Finding the strain along [0001] under uniaxial stress that gives GaInSbAs (R3m) a wanted minimum direct gap

We want to find the strain along [0001] under uniaxial stress at which the minimum direct gap of GaInSbAs (R3m) reaches 0.632 eV, within 0.020 eV. To answer this, we run calculations with HSE06 in VASP 6.6.1. We first relax all structures with LDA and then carry out the calculations on them. Our runs are limited to the settings 0, +1.5, +3 and +4.5 %.

The first run, at 0 %, gives 0.719 eV. I start at one end of the range, and the result is too high. This leaves settings on one side only. With +3 %, the value becomes 0.501 eV. A linear estimate from the last two points puts the target at about +1.2 %. The closest setting available is +1.5 %, and it yields 0.623 eV. This meets the target of 0.632 eV within the tolerance, and the search finishes after three runs.